**Adjusting the biaxial strain in the (010) plane to set the mean nearest-neighbour distance of Ni7PdSi8 (Pm)**

For Ni7PdSi8 (Pm), the aim was to find the biaxial strain in the (010) plane at which the mean nearest-neighbour distance came to 2.2981 Å, to within 0.0004 Å. This was done by calculations with MACE-MPA-0, using MACE 0.3.16. Calculations could be performed at -1, -0.5, 0, +0.5 and +1 %, and at these settings alone.

A first run was made at 0 %. It gave 2.3015 Å. The value obtained so far was too high. Since stretching a crystal usually moves its atoms apart, the next run used -1 %, which gave 2.2979 Å.

The result was therefore close enough to the target of 2.2981 Å, and no further runs were made. Between the runs, a value of exactly 2.2981 Å was estimated to lie at about -0.944 %.